# Finding the pressure that gives TiCu (P4/nmm) a chosen Fermi velocity

For TiCu (P4/nmm), we search for the pressure at which the Fermi velocity equals 3.918 ×10⁵ m/s within 0.005 ×10⁵ m/s. All runs use PBEsol in Quantum ESPRESSO. Only 0, 1.5, 3, 4.5 and 6 GPa are available as settings for the runs.

A first run at 4.5 GPa returns 3.928 ×10⁵ m/s. That is too high, and one run does not show which way to go, so we try 6 GPa. It gives 3.966 ×10⁵ m/s.

We reverse direction and run at 3 GPa, which gives 3.901 ×10⁵ m/s. The search ends without a match. Settings 3 GPa and 4.5 GPa lie next to each other and enclose the target 3.918 ×10⁵ m/s, yet both miss the tolerance. We report 4.5 GPa as the closest, at 3.928 ×10⁵ m/s, and estimate by linear interpolation that the target corresponds to about 3.9 GPa.